## Setting the thickness of a film with (0001) faces to hit a target minimum direct gap for AlGaO3 (R-3)

The question was which thickness of a film with (0001) faces brings the minimum direct gap of AlGaO3 (R-3) to 5.60 eV, give or take 0.01 eV. I answered it with HSE06@PBE runs in GPAW 26.7.0. All crystal structures come from an earlier relaxation with PBEsol. The calculations can only be done at 4.4, 8.8, 13.3 and 17.7 Å, so those are the values to pick from.

The starting point was 8.8 Å, which gave 5.52 eV. That is too low. One run doesn't tell which way to go, so I ran a second one at 4.4 Å. It gave 4.56 eV. That went the wrong way. So I tried 17.7 Å, on the other side. It gave 5.60 eV. This lies within the tolerance of the target. The search took three runs.

For reference, this is the full list of runs in the order they were done.

| thickness (Å) | minimum direct gap (eV) |
|---|---|
| 8.8 | 5.52 |
| 4.4 | 4.56 |
| 17.7 | 5.60 |